### Finding the thickness of a film with (11-20) faces that gives CdTe (wurtzite) a target minimum direct gap

The goal is the thickness of a film with (11-20) faces that brings the minimum direct gap of CdTe (wurtzite) to 1.393 eV, within 0.020 eV. We calculate with PBEsol in GPAW. Runs exist only at the following settings: 6.9, 9.2, 11.5 and 13.8 Å.

We start at 9.2 Å and obtain 1.672 eV. Since the value is too high and one run gives no direction, the next run goes to 13.8 Å. It returns 1.386 eV. With this result inside the tolerance, the search is complete.